Dependence of the lattice parameter b of BaZrPb2Se7 (Imma) on pressure

At what pressure does the lattice parameter b of BaZrPb2Se7 (Imma) reach 9.436 Å within 0.010 Å? Runs with SevenNet-l3i5 in SevenNet 0.13.0 settle this. Calculations are available only at 0, 1.5, 3 and 4.5 GPa, so the answer must be chosen from these settings.

Starting at 0 GPa gives 9.692 Å.
Because pressure usually shortens the lattice parameters, a value that is too high calls for a move to 3 GPa. That setting gives 9.477 Å.
The change was in the right direction yet fell short, and 4.5 GPa is tried next, with 9.431 Å as the result.
This meets the target of 9.436 Å within the tolerance, and no further runs are needed.
By interpolation, a value of precisely 9.436 Å is expected near 4.34 GPa.